**Tuning the volume per atom of ZnSnP2 (I-42d) by biaxial strain in the (100) plane**

The question addressed here is at which biaxial strain in the (100) plane the volume per atom of ZnSnP2 (I-42d) equals 22.48 Å³ to within 0.03 Å³. Calculations with PBEsol in VASP are used to answer it. The available runs are restricted to the settings 0, +0.8, +1.6 and +2.4 %.

Starting at 0 %, the calculation returns 22.30 Å³.
The last value was too low. Because stretching a crystal usually gives it more volume, the search continued at +0.8 %, where the value is 22.47 Å³.
The result agrees with the target of 22.48 Å³ within the tolerance, so no further run is needed.